Which of 8 crystals that contain cadmium had an effective hole mass of 1.18 mₑ, within 0.03 mₑ? We calculated one candidate after another with PBEsol in GPAW. From earlier calculations, the candidates had the following values of band gap:

```
candidate    structure  band gap (eV)
MgCd2Te2S        I-4m2          1.093
CdPbS2            R-3m          0.697
MgZnCd2Te3S         P1          1.073
Mg3CdO4           P3m1          1.171
Zn2Cd4Se3S3         Pm          0.763
CdAg2SiS4        I-42m          0.923
ZnCd3Te4          P3m1          0.690
Cd6TeSeS4           R3          0.689
```

Earlier results for crystals that contain cadmium showed that those with a larger band gap mostly had a larger effective hole mass, and this guided the choice. For the first candidate, Zn2Cd4Se3S3, the effective hole mass came out as 0.22 mₑ. Since the result was too low, we chose Mg3CdO4, with a larger band gap of 1.171 eV. It gave 1.17 mₑ. This was the crystal being looked for, and the search ended there.